**Screening of crystals of space group P4/mmm that contain oxygen for a target elastic constant C33**

We searched 15 crystals of space group P4/mmm that contain oxygen for a crystal whose elastic constant C33 equals 276.9 GPa to within 9.0 GPa, calculating one candidate at a time with MACE-MPA-0 in MACE 0.3.16. For each candidate, the formation energy was already available from earlier calculations and is listed here.

```
candidate   formation energy (eV/atom)
LaYAl2O6                        -3.397
Ba2TaNbO6                       -2.963
NaLaHf2O6                       -3.420
BaZrSeO2                        -2.563
La2MgGeO6                       -2.888
Ba2HfRuO6                       -2.696
Ca2ZrTiO6                       -3.203
ZrHgSeO2                        -1.748
Ba3CaN2O                        -0.996
Ba2HfTiO6                       -3.364
YCd4SbS2O2                      -0.846
ZrTaPb2O6                       -2.388
BaSrTaSnO6                      -2.692
Sr2NbBiO6                       -2.406
BaSnSeO2                        -1.547
```

Earlier results for crystals of space group P4/mmm that contain oxygen had shown a tendency for those with a higher formation energy to have a lower elastic constant C33, and the search made use of this.

For NaLaHf2O6, the first crystal calculated, the result was 331.4 GPa. Since the value exceeded the target, the next candidate had a higher formation energy. This was La2MgGeO6 (-2.888 eV/atom), which gave 314.0 GPa. From the last two results, a straight line indicated a formation energy of about -1.754 eV/atom. Of the crystals not yet calculated, ZrHgSeO2 (-1.748 eV/atom) was closest and gave 92.9 GPa. The straight line through the previous two results reached the target at a formation energy of about -2.697 eV/atom. Among those left, Ba2HfRuO6 was nearest, at -2.696 eV/atom, and its result was 277.3 GPa. This crystal met the requirement, and the search ended after four runs.